Question: at what pressure does the density of CsAu (CsCl type) reach 8.362 g/cm³, within 0.070 g/cm³? I answered this with r2SCAN calculations in VASP 6.6.1. Only 0, 1, 2 and 4 GPa can be run, and nothing in between.

A first run at 1 GPa yields 7.422 g/cm³.

The last value is too low, and pressure raises the density. The next setting is therefore 4 GPa, with a result of 8.359 g/cm³.

The target was 8.362 g/cm³, and this result is within the tolerance, which ends the search.